The pressure that gives ZnH6C2 (P2_1/c) a chosen minimum direct gap

For ZnH6C2 (P2_1/c), the minimum direct gap depends on pressure. The aim is a value of 5.929 eV, within 0.020 eV. The calculations are done with TASK in VASP. Before these calculations, the structures were relaxed. The method for that step was HSE06+D3. The settings at which a calculation may be performed are restricted to 0, 2, 4 and 8 GPa.

The first run is at 0 GPa. It gives 6.335 eV.

The first run used a setting at one end of the range. Its result was too high. Only settings on one side remain. The next run uses 4 GPa. It gives 5.936 eV. The target is met within the tolerance. That ends the search after two runs.